## Selecting a crystal with a target median optical transition energy from crystals of three elements

To identify a crystal with a median optical transition energy of 4.327 eV (tolerance 0.300 eV) among 14 crystals of three elements, HSE06 calculations were run in VASP for one candidate at a time.

Values of the band gap from earlier calculations are given for all candidates in the table that follows.

```
candidate         band gap (eV)
Mg5CdO6 (P-6m2)            3.27
TaTlF8 (Amm2)              3.25
Mg4SeO3 (Pm-3m)            4.67
BaTiO3 (P4mm)              3.35
MgAs2P2 (P2_1/c)           0.79
CuBSe2 (I-42d)             2.41
InAgSe2 (I-42d)            0.98
NaNbO3 (P4mm)              3.14
Mg3BN3 (P4/mmm)            1.32
Li3NbO4 (I-43m)            5.65
TlSbF8 (Amm2)              2.85
Mg2ZnAs2 (P3m1)            1.05
Si5SnN8 (Pm)               4.65
GeCO4 (I-4)                6.93
```

Candidates were selected using the trend found earlier for crystals of three elements: a larger band gap mostly came with a higher median optical transition energy. Starting with GeCO4, we obtained 14.395 eV. As the last result was too high, the search moved to a smaller band gap and took Mg2ZnAs2 (1.05 eV), giving 4.444 eV. This crystal met the requirement, and the search ended after two runs.